The question addressed here is what share of Th replaced by Sc gives Th (fcc) a longitudinal speed of sound of 3.483 km/s, allowing a deviation of 0.100 km/s. It is answered by calculations with r2SCAN in the unnamed code. The available settings are limited to 25, 50, 75 and 100 %.

The first run, at 100 %, gives 5.030 km/s. The value from the first run, taken at an end of the range, was too high. Since the search cannot go further in that direction, it proceeds to 75 %, where the value is 4.101 km/s. A linear estimate from the last two results places the target near 58 %, so the next run is made at 50 %, yielding 3.426 km/s. This value meets the target within the tolerance, and the search is therefore complete.